To find the biaxial strain in the (010) plane that brings the volume per atom of Cd3Se3O10 (P2_1) to 14.1 Å³ (tolerance 0.1 Å³), we ran a series of PET-MAD-S 1.6 calculations in UPET. Only the settings -4.5, -3, -1.5 and 0 % are accessible in the present set of runs.

At 0 %, the initial calculation yields 14.3 Å³.
At this stage the result was too high. It is known that stretching a crystal usually gives it more volume, so -3 % was chosen next, giving 13.8 Å³.
At -1.5 %, the setting closest to the linear estimate of -1.2 %, the result is 14.1 Å³.
This lies within the tolerance, and the search for 14.1 Å³ ended after three runs.